The minimum direct gap of SrTe (rock salt) as a function of biaxial strain in the (111) plane: search for the target value

At which biaxial strain in the (111) plane does the minimum direct gap of SrTe (rock salt) come to 2.13 eV, within 0.01 eV? This is answered by LDA calculations carried out in GPAW. Only 0, +1.2, +2.4 and +3.6 % are supported as settings for new runs.

A first run is made at 0 %, giving 2.24 eV. A result above the target was obtained at the very first setting, which lay at one end of the range. Only one direction was therefore left open, and +1.2 % was run next, giving 2.21 eV. Linear estimation from the last two runs gives about +4.4 %. The run is made at +3.6 %, the closest available, with the result 2.13 eV. This is within the tolerance, and the search ends.

Listed below are all of the runs mentioned, in the order in which they were performed.

| strain (%) | minimum direct gap (eV) |
|---|---|
| 0 | 2.24 |
| 1.2 | 2.21 |
| 3.6 | 2.13 |